Among 10 crystals of space group P4/mmm, which one reaches an effective hole mass of 0.8 mₑ, within 0.1 mₑ? Calculations with PBE+D3(BJ) in GPAW 26.7.0 go through them one at a time. Each candidate's band gap is available from earlier work, summarised here:

```json
[
  {"candidate": "Rb3HI2", "band gap (eV)": 3.226},
  {"candidate": "K2CdH2Br2", "band gap (eV)": 0.400},
  {"candidate": "K2SrH2Br2", "band gap (eV)": 2.960},
  {"candidate": "Na2CaH2Cl2", "band gap (eV)": 2.651},
  {"candidate": "K2CaH2Cl2", "band gap (eV)": 3.501},
  {"candidate": "BaSrO2", "band gap (eV)": 2.227},
  {"candidate": "Cs3HI2", "band gap (eV)": 3.016},
  {"candidate": "Li5GaTeN2", "band gap (eV)": 0.410},
  {"candidate": "Na3HI2", "band gap (eV)": 3.735},
  {"candidate": "K2ZnH2Br2", "band gap (eV)": 0.807}
]
```

For crystals of space group P4/mmm, earlier data suggest the band gap and the effective hole mass mostly rise together: a larger band gap usually means a larger effective hole mass. This steers the search.

We start with Na2CaH2Cl2. Its effective hole mass comes out at 1.1 mₑ. Above target. Next is K2ZnH2Br2, chosen for its smaller band gap (0.807 eV), and it gives 0.7 mₑ. This is the crystal we were looking for, found after two runs.